# Tuning the ionisation energy of Al2GaInSb4 (Cm) by thickness of a film with (010) faces

Task: find the thickness of a film with (010) faces at which Al2GaInSb4 (Cm) has an ionisation energy of 4.89 eV (tolerance 0.01 eV). Method: r2SCAN, in VASP 6.6.1. Structures: relaxed with PBEsol before these calculations. Only the settings 4.4, 6.6, 8.8 and 11 Å are available for calculation.

First result, at 6.6 Å, is 4.94 eV.

The result exceeds the target. To find the direction, a second run is made at 8.8 Å, giving 4.93 eV.

The last step went the right way but not far enough, so 11 Å, further on, is next. It gives 4.89 eV.

This is within the tolerance, and the search ends.